Here we search for the share of S replaced by Se that gives CdS (zinc blende) a heat capacity at 300 K of 23.19 J/(K·mol of atoms), within 0.05 J/(K·mol of atoms). Each run is a calculation with PBEsol in VASP 6.6.1. Only the settings 0, 25, 50, 75 and 100 % can be used for the runs, so we have to pick from this list.

The calculation at 75 % comes first and gives 23.88 J/(K·mol of atoms).
That is too high, and one run alone does not tell us which way to go, so we make a second run at 25 %. It gives 23.42 J/(K·mol of atoms).
That was the right direction, but we are still short of the target. Going on to 0 % gives 23.16 J/(K·mol of atoms).
This falls within the tolerance, so the search is finished.
Interpolating between the runs, the value would be exactly 23.19 J/(K·mol of atoms) at about 2.9 %.